The band gap of Al2SbP (R3m) is to be brought to 1.86 eV, within 0.07 eV. The required thickness of a film with (11-20) faces is found by runs with PBE+D3, done in PySCF. For the structures, an earlier relaxation with r2SCAN was used. Runs are possible only at 4.1, 8.3, 12.4 and 16.6 Å.

The starting point is 8.3 Å. There, 0.97 eV is found. The value is too low. Which way to go cannot be told from one run. A second run at 12.4 Å gives 0.64 eV.

The direction was wrong. A run on the other side, at 4.1 Å, gives 1.89 eV. The tolerance is met, so no further runs are needed.